We look for a crystal with a Young's modulus of 160.7 GPa, within 8.0 GPa, among 15 crystals that contain tantalum. Candidates are calculated one at a time with PET-MAD-S 1.6, using UPET. From earlier calculations, the formation energy is already known for each candidate. The values are as follows.

| candidate | formation energy (eV/atom) |
|---|---|
| TaMoSi2 (R-3m) | 0.1123 |
| TaNbAsP (Cm) | -0.8927 |
| TaNbPN (P1) | -0.8459 |
| TiTa2NbC4 (P2/m) | -0.8345 |
| TaNbGeSe (P1) | -0.5020 |
| TaMo2 (Fmmm) | -0.0708 |
| ZrTa3C4 (Pmmm) | -0.8136 |
| TaNb3C4 (Pmm2) | -0.5967 |
| TaRuWC (P-6m2) | -0.2411 |
| Ta2WMo2 (C2/m) | -0.0822 |
| HfTa2MoC4 (R3m) | -0.6468 |
| TaVW2 (Pmmm) | -0.0974 |
| Ti2TaNbRu4 (Pmmm) | -0.5931 |
| HfTa2Nb2C5 (R-3m) | -0.8139 |
| TaNbC (P31m) | -0.6587 |

Since earlier results for crystals that contain tantalum mostly pair a higher formation energy with a lower Young's modulus, the formation energy of each candidate serves as a guide to its Young's modulus.

Starting with TaRuWC, the calculated Young's modulus is 314.6 GPa. This is too high, so the next candidate has a higher formation energy: TaMoSi2, whose formation energy is 0.1123 eV/atom. It gives 165.1 GPa. This is the crystal the search was looking for.